Selecting from crystals of three elements by onset of strong absorption

We now ask which of 11 crystals of three elements has an onset of strong absorption of 5.493 eV, within 0.200 eV, calculating the onset of strong absorption for one candidate at a time with r2SCAN+D3(BJ) in VASP 6.6.1.

From earlier calculations we already know the band gap of each candidate, as listed in the following table.

| candidate | structure | band gap (eV) |
|---|---|---|
| Hg4Se3S | P-1 | 1.30 |
| SiSbS3 | R-3 | 1.05 |
| NbInF8 | Amm2 | 4.74 |
| Hg4Se3S | Cc | 1.39 |
| Bi2TeSe2 | R-3m | 0.99 |
| NbAlF8 | Amm2 | 4.81 |
| SiSbTe3 | R-3 | 0.74 |
| Hg4Se3S | Pm | 1.24 |
| Mg2ZnAs2 | P3m1 | 0.97 |
| Zr2PtS6 | P-31m | 1.47 |
| ScNbF8 | Amm2 | 4.64 |

Earlier results for crystals of three elements show that those with a larger band gap mostly have a higher onset of strong absorption, and this guides our choice among the candidates.

The search opens with Zr2PtS6, whose calculated onset of strong absorption is 1.718 eV. Since the value is too low, the search turns to a larger band gap, choosing NbAlF8 (4.81 eV). It gives 6.314 eV. By a linear estimate from the last two results, the target should lie at a band gap of about 4.21 eV. The candidate left that comes nearest is ScNbF8, with 4.64 eV, and its result is 5.513 eV. Since this is within the tolerance of the target, this crystal is the one we were looking for.